### Finding a crystal of the desired band gap among crystals that contain zinc

The search covered 12 crystals that contain zinc, and the aim was a band gap of 2.465 eV, within 0.100 eV. The band gap was obtained for each candidate in turn with PBE in FLEUR MaX-R8.1. The mean atomic mass of each candidate was already known and is listed in the following table.

```
candidate  structure  mean atomic mass (u)
ZnCo3N         Pm-3m                 51.24
ScZn       CsCl type                 55.17
Mg3ZnO4       P4/mmm                 25.29
SrZnS2          R-3m                 54.28
Mg3ZnO4       P2_1/m                 25.29
Zn3Te2Se        P3m1                 88.39
Zn2CdTeS2       Imm2                 72.48
Zr2Zn         I4/mmm                 82.61
Zn3Te2S        P-3m1                 80.57
ZnHgTeSe        Pmm2                118.14
ZnS         wurtzite                 48.72
Zn4SeS3         Amm2                 54.58
```

Among crystals that contain zinc, a higher mean atomic mass had mostly gone with a smaller band gap in earlier results. The choice of candidates followed this trend.

Starting with ZnCo3N, the calculation gave 0.000 eV.

As the value was below the target, Mg3ZnO4 (P4/mmm) was calculated next, having a lower mean atomic mass, 25.29 u. It gave 2.482 eV.

This crystal was therefore the one sought, and the search ended after two runs.